One candidate at a time, the effective hole mass of 9 crystals that contain selenium is calculated with PBE in VASP until one lies within 0.080 mₑ of 0.927 mₑ.

For each candidate, the band gap is already known from earlier calculations:

| candidate | band gap (eV) |
|---|---|
| BaZnSeO (Pm) | 1.0 |
| Zn4HgTeSe4 (Imm2) | 0.4 |
| Sc2ZnSe4 (I-42m) | 2.1 |
| ZnSn2SeS2 (P3m1) | 1.3 |
| MgH2SeO5 (C2/c) | 3.4 |
| HgPb4Te4Se (R3m) | 0.6 |
| Cd2Pb3Se2S3 (R3m) | 0.6 |
| Rb2Pd3Se4 (Fddd) | 0.9 |
| Zn3Cd4Te6Se (R3m) | 0.5 |

Guiding the choice is a trend seen in earlier results for crystals that contain selenium, where a larger band gap mostly goes with a larger effective hole mass. For Zn3Cd4Te6Se, the first candidate, the effective hole mass comes out as 0.182 mₑ. With the result too low, BaZnSeO is chosen for its larger band gap of 1.0 eV. It yields 0.626 mₑ. According to a straight line through the last two points, a band gap of about 1.3 eV should meet the target. The closest remaining choice, ZnSn2SeS2 at 1.3 eV, gives 0.885 mₑ. Its value matches the target of 0.927 mₑ within the tolerance, so the search ends here.